**Selecting from crystals that contain sulfur by volume per atom**

Target: a volume per atom of 20.770 Å³, within 0.200 Å³, among 8 crystals that contain sulfur. Candidates are run one by one with LDA+SOC in VASP.

The mean atomic mass of each candidate is already known:

\begin{tabular}{lr}
\hline
candidate & mean atomic mass (u) \\
\hline
SnS (rock salt) & 75.38 \\
SnS2 (P4\_2/nmc) & 60.94 \\
SiS2 (P4\_2/nmc) & 30.74 \\
HfS2 (CdI2 type) & 80.87 \\
GeS2 (P4\_2/nmc) & 45.58 \\
PbS2 (P4\_2/nmc) & 90.44 \\
Li2S (antifluorite) & 15.31 \\
SnS2 (CdI2 type) & 60.94 \\
\hline
\end{tabular}

Earlier results show a pattern for crystals that contain sulfur. Those with a higher mean atomic mass mostly also have a larger volume per atom, which guides the next pick.

1. The search starts with SnS2 (P4_2/nmc), which gives 23.986 Å³.
2. That is too high, so a crystal with a lower mean atomic mass is next: SiS2, at 30.74 u. It gives 19.800 Å³.
3. On a straight line through the last two points, the target lies near a mean atomic mass of 37.74 u. GeS2 (45.58 u) is nearest and yields 20.757 Å³.

With this result the search is complete: this crystal meets 20.770 Å³.